We want the biaxial strain in the (001) plane at which NiRuGe2 (P2_1/m) has a density of 9.199 g/cm³, within 0.020 g/cm³. The calculations for this are done with LDA in VASP. The available settings are -2.4, -1.2, 0, +1.2 and +2.4 %, and runs can only be done at these values.

At 0 %, the first calculation gives 9.236 g/cm³.

Our result is too high, so we need to move the setting. We know that stretching a crystal usually lowers its density. That points us to +1.2 %, which gives 9.139 g/cm³.

So the search ends without a match. The target, 9.199 g/cm³, lies between the results of the neighbouring settings 0 % and +1.2 %, and neither is close enough. Of the two, 0 % comes closest with 9.236 g/cm³. If we join the two results with a straight line, it crosses the target at about +0.5 %.